The question here is at which pressure the volume per atom of TiTaWN3 (Pm) reaches 10.17 Å³, within 0.01 Å³. We'll answer it with r2SCAN calculations in VASP. The runs are limited to 0, 1.5, 3 and 4.5 GPa, with nothing in between.

We start at 4.5 GPa and get 10.09 Å³.

We know that pressure lowers the volume per atom. With the current value too low, the sensible next step is 3 GPa, and that gives 10.13 Å³.

The linear estimate from the last two runs puts the target at about 1.5 GPa. At 1.5 GPa, the nearest option, we get 10.17 Å³.

This is close enough to 10.17 Å³, within the tolerance, so the search is done after three runs.